We have 10 crystals of two elements and want the one whose mean nearest-neighbour distance is 2.4543 Å, within 0.0300 Å. Each candidate gets its own SevenNet-0 calculation in SevenNet 0.13.0, one after another.

We already know the mean atomic mass of all the candidates:

| candidate | structure | mean atomic mass (u) |
|---|---|---|
| PdSn4 | Ccce | 116.25 |
| WSb2 | Fdd2 | 142.45 |
| IrSi | CsCl type | 110.15 |
| Ni3N | P6_322 | 47.52 |
| BaSi2 | P6/mmm | 64.50 |
| Co2Si | Pnma | 48.65 |
| IrSe2 | rutile | 116.72 |
| Pd4B3 | C2/c | 65.44 |
| CaPt5 | P6/mmm | 169.25 |
| MoB2 | P6/mmm | 39.19 |

For crystals of two elements, earlier results show that the mean atomic mass and the mean nearest-neighbour distance mostly rise together, with a higher mean atomic mass going along with a larger mean nearest-neighbour distance, and that guides the search. We start with Ni3N, and its mean nearest-neighbour distance comes out as 1.8803 Å. We're below the target, so we pick IrSe2, whose mean atomic mass of 116.72 u is higher. That gives 2.4657 Å. This is the one we wanted, and the search ends after two runs.